## Which strain along [001] under uniaxial stress gives GaIn2N3 (Cm) the mean nearest-neighbour distance we want?

Calculations with PET-MAD-S 1.6+D3(BJ), run in UPET, are used here to find the strain along [001] under uniaxial stress that brings the mean nearest-neighbour distance of GaIn2N3 (Cm) to 2.0313 Å within 0.0006 Å. Here the choice is restricted: a run can be set up at -2.4, -1.2, 0, +1.2 and +2.4 %, but nowhere else.

The search opens at 0 %, with a result of 2.0280 Å. It is well established that stretching a crystal usually moves its atoms apart. Given that the current value is too low, +2.4 % is the natural next choice, and it yields 2.0349 Å. A linear estimate puts the target at about +1.1 %. With +1.2 % as the closest available setting, the calculation returns 2.0314 Å. That is within the tolerance, so the search ends after three runs.